Among 14 crystals that contain sodium, we search for one with a volume per atom of 27.274 Å³, within 1.000 Å³, calculating each candidate in turn with PBE in Quantum ESPRESSO 7.5.

Below, each candidate appears with its known mean atomic mass.

| candidate | structure | mean atomic mass (u) |
|---|---|---|
| Na2MgSiO4 | Pc | 20 |
| NaLiICl | R3m | 48 |
| Na2TaNbO6 | Pmm2 | 42 |
| Na4Br3F | Pm-3m | 44 |
| Na4B2O5 | C2/c | 18 |
| BaNa4S2Br2 | P4/mmm | 50 |
| NaScO2 | R-3m | 25 |
| Na2CaIN | P4/mmm | 45 |
| NaTlI2 | P4/mmm | 120 |
| RbNaNbSe2 | P3m1 | 72 |
| Na2Li2Se3S | P3m1 | 41 |
| RbNaGeF6 | P3m1 | 33 |
| KNaAu2S2 | Amm2 | 87 |
| Na3LiI4 | P-43m | 73 |

The search draws on a trend in earlier results for crystals that contain sodium. Those with a higher mean atomic mass mostly show a larger volume per atom.

We begin with Na2MgSiO4, which gives 13.112 Å³. That is too low, so we pick a crystal with a higher mean atomic mass: RbNaNbSe2, with 72 u. It gives 28.227 Å³. That matches the target of 27.274 Å³, and the search ends after two runs.